Which of these 14 crystals that contain sulfur has a Debye temperature of 346 K, within 10 K? We calculate the Debye temperature one candidate at a time with r2SCAN+D4 in the unnamed code. Here is the volume per atom of each candidate, as found in earlier calculations.

| candidate | structure | volume per atom (Å³) |
|---|---|---|
| MgS2 | R-3m | 20.27 |
| K3SI | R3 | 42.59 |
| NaInS2 | R-3m | 20.71 |
| AlGaS3 | R3c | 17.50 |
| Ag3SI | R3 | 23.15 |
| MgZnCd2S4 | Pm | 22.95 |
| Al2GaInS6 | R3 | 18.42 |
| Na2In3AgS6 | C2/m | 20.29 |
| InAgS2 | R-3m | 19.66 |
| CsS2O6 | R-3m | 11.00 |
| MgHg3S4 | P3m1 | 24.92 |
| Na3SI | Pm-3m | 29.16 |
| Li3SI | R3 | 20.95 |
| BaS2 | C2/c | 29.41 |

For crystals that contain sulfur, earlier results point to a pattern: when the volume per atom is larger, the Debye temperature is mostly lower. We choose candidates with that in mind.

For Ag3SI, the first candidate, the Debye temperature is 155 K. That is too low, so the next pick has a smaller volume per atom: CsS2O6, at 11.00 Å³. It gives 649 K. Fit a straight line to the last two results and the target falls at a volume per atom of roughly 18.45 Å³. We take Al2GaInS6, with 18.42 Å³, and get 432 K. The linear estimate from the last two results is a volume per atom of about 21.36 Å³. Of those left, Li3SI is nearest at 20.95 Å³: 294 K. A linear estimate through the last two points suggests a volume per atom near 20.00 Å³. MgS2, with 20.27 Å³, is the nearest candidate left, and it gives 352 K. This is the crystal we were after, found after five runs.